For Li4MgZnSiGeO8 (Pm), we want the pressure that gives a lattice parameter b of 6.1813 Å within 0.0030 Å. Calculations with PET-OMat-S in UPET 0.3.1 settle this. The set of possible settings is limited to 0, 1.5, 3, 4.5 and 6 GPa.

The first run, at 0 GPa, gives 6.2469 Å. So far the result is too high, and pressure usually shortens the lattice parameters. That points to 3 GPa as the next setting. It gives 6.2067 Å. A linear estimate from the last two runs puts the target near 4.9 GPa. We run at 4.5 GPa, the closest setting available, and get 6.1898 Å. The last step went the right way but not far enough, so we go further, to 6 GPa. It gives 6.1741 Å. Neither 4.5 GPa nor 6 GPa gives a result within the tolerance, although the target of 6.1813 Å lies between them and no setting lies between the two. Of these, 6 GPa is closest, with 6.1741 Å. Drawing a straight line between the two results, the target would be reached at about 5.3 GPa.

All of the runs mentioned so far are collected below in the order they were made.

```
pressure (GPa)   b (Å)
0               6.2469
3               6.2067
4.5             6.1898
6               6.1741
```